# Searching point defects in crystals that contain selenium for a chosen change in volume per atom

Our goal is a change in volume per atom of 1.0 %, within 0.2 %, among 16 point defects in crystals that contain selenium. We compute the change in volume per atom of one candidate after another with r2SCAN+D3(BJ) in GPAW 26.7.0. Earlier calculations give the distance to the site's neighbours of each candidate:

| candidate | crystal structure | defect | mean distance to neighbours (Å) |
|---|---|---|---|
| Mo4SeS7 | P3m1 | 14.3% As | 2.618 |
| Ga2SeS | P-6m2 | Cl-doped, cell of 32 atoms | 2.634 |
| TiSn2Se3S3 | P3m1 | 25% Bi | 2.754 |
| MoSeS | P-3m1 | Te-doped, cell of 36 atoms | 2.681 |
| W2SeS3 | Cm | As-doped, cell of 36 atoms | 2.526 |
| WMoTeSe3 | P-3m1 | 25% In | 2.861 |
| Ga3InSe4 | P3m1 | Bi-doped, cell of 32 atoms | 2.687 |
| NbW3SeS7 | P3m1 | 14.3% Sb | 2.890 |
| Hf4TeSe7 | Pm | 14.3% Bi | 3.056 |
| Mo2TeSe2S | P3m1 | P-doped, cell of 36 atoms | 2.436 |
| GeSnSe3S | P3m1 | P-doped, cell of 24 atoms | 2.433 |
| WMoTe2Se2 | P3m1 | Nb-doped, cell of 24 atoms | 2.658 |
| Mo2Se3S | P3m1 | 8.33% As | 2.506 |
| GaInTeSe | R3m | 14.3% Pb | 2.969 |
| BaGa4Se7 | Pc | I-doped, cell of 24 atoms | 2.818 |
| Sb6Te8Se | Cm | 12.5% As | 2.975 |

For point defects in crystals that contain selenium, earlier results link a larger distance to the site's neighbours to a larger change in volume per atom in most cases. We let this steer the search. The first candidate is Nb-doped WMoTe2Se2. It gives 0.5 %. The result falls short, so we pick Bi-doped Ga3InSe4, whose distance to the site's neighbours is larger at 2.687 Å. We obtain 1.1 %. This is the crystal we are looking for, so the search stops here.